Using MACE-MPA-0+D3(BJ) in MACE, I searched for the biaxial strain in the (001) plane at which the calculated density of Zr2HfTiO8 (I-4) equals 6.367 g/cm³ to within 0.010 g/cm³. Calculations can be carried out only at the following settings: 0, +1, +2 and +3 %.

I started the search at 0 %, which gave 6.646 g/cm³. It is known that stretching a crystal usually lowers its density. As my value so far was too high, I moved to +1 %, where the calculation gave 6.556 g/cm³. A straight line through the last two runs reaches the target at about +3.1 %. The nearest available setting is +3 %, which gave 6.373 g/cm³. With this value inside the tolerance, I stopped the search after three runs in total.